Using Quantum ESPRESSO 7.5 with PBEsol, we calculate the formation energy of 11 crystals that contain tin one by one until one comes to -1.743 eV/atom, within 0.100 eV/atom.

Known values of the volume per atom, from earlier calculations, are as follows:

```
candidate	volume per atom (Å³)
Si5Sn2Pb (Cmm2)	25.37
Si3Ge3Sn2 (R3m)	24.41
SiSnC2 (P-4m2)	12.87
Si2GeSnO8 (Pmmm)	9.32
CaSnBN (P4/nmm)	17.16
HfPtSn (half-Heusler)	22.11
Ti2SnB (P6_3/mmc)	15.56
ZrSnO3 (P4mm)	14.23
TiSiSnC (Pmn2_1)	15.17
SnO2 (P4_2/mnm)	12.24
Zr2TiSnPb4O12 (I4mm)	13.72
```

Candidates are chosen using a trend seen in earlier results for crystals that contain tin. Those with a larger volume per atom mostly show a higher formation energy.

The first candidate is Si5Sn2Pb, and its formation energy comes out as 0.230 eV/atom. To bring the value down, the next candidate has a smaller volume per atom. This is TiSiSnC at 15.17 Å³, giving 0.089 eV/atom. The result exceeds the target. We move to a smaller volume per atom and take Si2GeSnO8 (9.32 Å³), which yields -2.166 eV/atom. A straight line through the last two results puts the target at a volume per atom of about 10.42 Å³. Of the remaining candidates, SnO2 comes nearest (12.24 Å³), and it gives -1.751 eV/atom. That meets the target of -1.743 eV/atom within the tolerance. The search ends here, after four runs.